### Selection of a crystal with a chosen elastic constant C12 from crystals that contain iodine

Candidates from a set of 10 crystals that contain iodine are calculated in turn, with PET-OMat-S in UPET 0.3.1, until one has an elastic constant C12 within 1.00 GPa of 25.24 GPa. Values of the formation energy from earlier calculations are given below for all candidates.

| candidate | formation energy (eV/atom) |
|---|---|
| MgCuPI (P4/mmm) | -0.056 |
| V2Se8I (I422) | -0.436 |
| Fe2PI (R-3m) | -0.009 |
| CoNiPI (P3m1) | 0.008 |
| BaZrPI (R3m) | -1.081 |
| Li2HgI4 (P-42m) | -0.949 |
| Ba2PI (R-3m) | -1.496 |
| NaLaBiI (P4/mmm) | -1.057 |
| Cs2LuAuI6 (P4/mmm) | -1.251 |
| CsRbICl (P4mm) | -1.842 |

Earlier results for crystals that contain iodine show that those with a higher formation energy mostly have a higher elastic constant C12. This guides the choice.

The search starts with NaLaBiI, which gives 31.47 GPa. This is too high, so a crystal with a lower formation energy is next: Cs2LuAuI6, with -1.251 eV/atom. It gives 10.89 GPa. Joining the last two results by a straight line gives a formation energy of about -1.116 eV/atom for the target. BaZrPI, whose formation energy is -1.081 eV/atom, is the nearest remaining choice and gives 21.30 GPa. The search yields no result. By the rule of the search and the values obtained so far, the required formation energy is between -1.081 eV/atom and -1.057 eV/atom. The candidates not yet tried all fall outside this range. The closest value, 21.30 GPa, belongs to BaZrPI.